**Finding the biaxial strain in the (0001) plane that gives a target minimum direct gap for HfSnO3 (R-3)**

Target: minimum direct gap of HfSnO3 (R-3) equal to 3.94 eV within 0.01 eV, varying biaxial strain in the (0001) plane. Method HSE06, code VASP 6.6.1. Geometries come from an earlier relaxation with r2SCAN+rVV10. There are no runs outside -3, -1.5, 0, +1.5 and +3 %, so intermediate settings cannot be checked.

I began at 0 % and got 4.10 eV. Above the target, and one run cannot tell which way to move. At +1.5 %: 4.16 eV. From a linear estimate the target lies at about -4.0 %, so next is -3 %, the closest available. It gives 3.94 eV. That is within the tolerance of the target, so the search stops here after three runs.

For reference, here are the runs in the sequence they were done.

```
strain (%)  minimum direct gap (eV)
0                              4.10
1.5                            4.16
-3                             3.94
```